The pressure at which the change in volume per atom of Ti2PdPtSi4 (Pm) equals -4.8 %, to within 0.2 %, is found by calculations in SIESTA with PBE. The set of settings for which results can be obtained is limited to 2.5, 5, 7.5 and 10 GPa.

A first calculation at 2.5 GPa returns -1.8 %. The first run used a setting at one end of the range, and its value was too high. Only settings on one side remain, so the next run uses 7.5 GPa. It gives -4.8 %. This meets the target -4.8 % within the tolerance. The search ends, having taken two runs.